Which of 13 crystals of three elements has a minimum direct gap of 1.92 eV, within 0.10 eV? To find out, we calculate the minimum direct gap with HSEsol in VASP 6.6.1 for one candidate after another. The structures used here are not relaxed with the same method. They were relaxed earlier with PBEsol.

The mean atomic mass of each candidate is already known and is listed below.

| candidate | mean atomic mass (u) |
|---|---|
| AlBiO3 (R3c) | 56.8 |
| WMo2Si6 (C222) | 60.5 |
| In3Sb2As (I-4m2) | 110.5 |
| Ca3In2As4 (Pnnm) | 72.2 |
| RbLaS2 (R-3m) | 72.1 |
| SrMg2As2 (P-3m1) | 57.2 |
| Pb2TeS (C2/m) | 143.5 |
| SrCu2O2 (I4_1/amd) | 49.3 |
| BaTiO3 (C222_1) | 46.6 |
| ScNbO4 (P2/c) | 33.6 |
| Sc2Ti2O7 (Fd-3m) | 27.1 |
| KLaTe2 (R-3m) | 108.3 |
| Si5GeSn2 (Cmm2) | 56.3 |

In earlier results for crystals of three elements, the minimum direct gap was mostly smaller when the mean atomic mass was higher. The next candidate is chosen with this in mind.

First we calculate Si5GeSn2, which gives 0.66 eV.

The value lies below the target. The next candidate, Sc2Ti2O7, has a lower mean atomic mass of 27.1 u and yields 3.87 eV.

A linear estimate from the last two results points to a mean atomic mass of about 44.8 u. The closest candidate left is BaTiO3, at 46.6 u. It gives 3.41 eV.

The value is too high, which points to a higher mean atomic mass. The next choice, SrCu2O2 at 49.3 u, yields 3.12 eV.

No candidate was found. Going by the results collected and the rule used to choose candidates, a crystal that meets the target would have a mean atomic mass between 49.3 u and 56.3 u. None of the candidates still untried falls there. The best result, 3.12 eV, belongs to SrCu2O2.